For Fe7Co5Ni2 (P2/m), the biaxial strain in the (001) plane is varied until the mean nearest-neighbour distance is 2.4467 Å within 0.0005 Å. All runs use EAM in LAMMPS 22 Jul 2025. The available settings are limited to -1, 0, +1 and +2 %.

A first run at +2 % yields 2.4563 Å. The value so far is too high. Since stretching a crystal usually moves its atoms apart, the next run uses +1 %, which gives 2.4560 Å.

Not far enough yet. A run further on, at -1 %, yields 2.4470 Å. This is within the tolerance. The search is complete after three runs.